On the biaxial strain in the (0001) plane required for a chosen mean nearest-neighbour distance in Zn (hcp)

For Zn (hcp), we seek the biaxial strain in the (0001) plane that yields a mean nearest-neighbour distance of 2.67 Å to within 0.01 Å, by means of PBEsol calculations in the unnamed plane-wave code. No settings other than -2.4, -1.2, 0, +1.2 and +2.4 % were included in the calculations.

At 0 %, the first run returns 2.63 Å. The present value is too low. Because stretching a crystal usually moves its atoms apart, the appropriate next setting is +2.4 %, and this yields 2.70 Å. The last two runs, joined by a straight line, indicate a setting of about +1.4 %. The nearest available choice is +1.2 %, returning 2.67 Å. Agreement with 2.67 Å is thus achieved within the tolerance, concluding the search after three runs.

The runs described above are listed below in the order in which they were carried out.

```
strain (%)  mean nearest-neighbour distance (Å)
0                                          2.63
2.4                                        2.70
1.2                                        2.67
```